The aim is to find, among 10 crystals that contain tin, one with an elastic constant C33 of 154.85 GPa, give or take 5.00 GPa. Candidates are calculated one by one with MACE-MPA-0 in MACE.

From previous calculations, the mean nearest-neighbour distance of every candidate is known. The table lists them.

\begin{tabular}{lrr}
\hline
candidate & structure & mean nearest-neighbour distance (Å) \\
\hline
SrSnO2 & R3m & 2.232 \\
MgZnSn2Sb4 & I-4 & 2.737 \\
Co2Ag5Pd2Sn3 & P3m1 & 2.679 \\
CdCuSn2O6 & R3 & 2.096 \\
LaCeCu2Sn2 & P-3m1 & 2.871 \\
CeTi2Sn2Sb & P4mm & 2.970 \\
Sn3SeS2 & P-3m1 & 2.949 \\
ZnSnAsP & R3m & 2.491 \\
ZnIn2SnO6 & R3 & 2.077 \\
Cr3Fe3Sn2 & P-6m2 & 2.424 \\
\hline
\end{tabular}

Among crystals that contain tin, a larger mean nearest-neighbour distance has mostly gone with a lower elastic constant C33 in earlier results. That is used here to pick candidates.

We start with Co2Ag5Pd2Sn3. Its elastic constant C33 comes out at 123.81 GPa.

That is too low, so a crystal with a smaller mean nearest-neighbour distance is next: ZnSnAsP, whose mean nearest-neighbour distance is 2.491 Å. It gives 66.64 GPa.

Contrary to the rule of thumb, ZnSnAsP moved the result away from the target. Other factors besides mean nearest-neighbour distance are at work, so the search continues. Since the value falls short, we turn to ZnIn2SnO6, with a smaller mean nearest-neighbour distance of 2.077 Å. The result is 191.40 GPa.

The last two results, taken on a straight line, suggest a mean nearest-neighbour distance of roughly 2.198 Å. Nearest to that among the rest is SrSnO2 (2.232 Å), giving 64.93 GPa.

A straight line through the last two results puts the target at a mean nearest-neighbour distance of about 2.122 Å. Of the crystals left, CdCuSn2O6 comes nearest, at 2.096 Å, and gives 153.41 GPa.

That is a match, which ends the search after five runs.